One candidate at a time, PBEsol runs in Quantum ESPRESSO look for a crystal among 11 crystals of space group Cm with a minimum direct gap of 1.45 eV, within 0.10 eV. Each candidate's volume per atom, taken from earlier calculations:

| candidate | volume per atom (Å³) |
|---|---|
| ZnCd2Se2S | 25.0 |
| ZnPbS2 | 24.1 |
| MgNbVO6 | 11.6 |
| Cd5PbSe3S3 | 27.7 |
| MgVPO6 | 11.9 |
| TaNbO5 | 13.8 |
| ZrHf2TiO8 | 13.3 |
| In6AsP5 | 25.8 |
| Y3Al2InN6 | 14.3 |
| AlB3P4 | 13.6 |
| MgZn3Hg2Te6 | 31.0 |

The choice is guided by earlier results for crystals of space group Cm: a larger volume per atom has mostly come with a smaller minimum direct gap.

The search starts with ZrHf2TiO8, which gives 3.15 eV.

To come down, the next choice is In6AsP5, whose volume per atom of 25.8 Å³ is larger. It gives 0.35 eV.

Since the result falls short of the target, the next candidate is chosen with a smaller volume per atom. This is Y3Al2InN6, with a volume per atom of 14.3 Å³, and its calculation yields 1.37 eV.

This crystal is the one the search was looking for.